## A crystal with a chosen lattice thermal conductivity at 300 K among crystals of space group R-3m

Candidates from a set of 13 crystals of space group R-3m are calculated one at a time with PET-MAD-S 1.6 in UPET, until one shows a lattice thermal conductivity at 300 K of 11.2 W/(m K) within 0.7 W/(m K).

We collect the transverse speed of sound of the candidates, taken from earlier calculations, in the following table.

\begin{tabular}{lr}
\hline
candidate & transverse speed of sound (km/s) \\
\hline
ZnSiN2 & 4.43 \\
K4ZnAs2 & 1.94 \\
KLaTe2 & 1.85 \\
Zr3Ge3N8 & 3.62 \\
HfGe5N8 & 4.52 \\
MgGeN2 & 5.29 \\
Sc3AlN4 & 6.16 \\
Ba2AuClO2 & 1.52 \\
ZnGeN2 & 3.76 \\
GaAlN2 & 5.43 \\
Sc3GaN4 & 5.11 \\
Al4GaN5 & 6.24 \\
Ge3Sn3N8 & 4.11 \\
\hline
\end{tabular}

We rely on earlier results for crystals of space group R-3m, in which a higher transverse speed of sound mostly accompanies a higher lattice thermal conductivity at 300 K, to select among the candidates.

1. The search begins with ZnGeN2, which yields 5.8 W/(m K).
2. This is too low, so we turn to a crystal with a higher transverse speed of sound: HfGe5N8, with 4.52 km/s, gives 12.1 W/(m K).
3. The straight line through the last two results meets the target at a transverse speed of sound of about 4.41 km/s, so ZnSiN2, with 4.43 km/s, comes next. It gives 11.2 W/(m K).

With this result, the search finds the crystal that matches the target of 11.2 W/(m K).